**Which of the crystals of space group P3_121 has the wanted lattice parameter a**

Here I look among 13 crystals of space group P3_121 for one with a lattice parameter a of 4.991 Å within 0.050 Å, calculating each candidate in turn with MACE-MPA-0+D3(BJ) in MACE. The mean atomic mass of each candidate is already known and listed below.

```
candidate,mean atomic mass (u)
AlNO4,17.50
SiO2,20.03
CO2,14.67
AlPO4,20.33
B2S3,23.56
BeF2,15.67
ZrO2,41.07
AlAsO4,27.65
GeO2,34.88
B2Se3,51.71
TiO2,26.62
B2O3,13.92
GaPO4,27.45
```

In earlier results for crystals of space group P3_121, the lattice parameter a is mostly larger when the mean atomic mass is higher. This tells me which candidate to try.

For TiO2, my first candidate, I obtain 5.596 Å. The result is above the target. Next I try CO2, whose mean atomic mass is lower (14.67 u), and obtain 4.051 Å. A straight line through the last two results puts the target at a mean atomic mass of about 21.94 u. Of the crystals left, AlPO4 comes nearest (20.33 u), and it gives 4.946 Å. This crystal meets the requirement, and the search ends.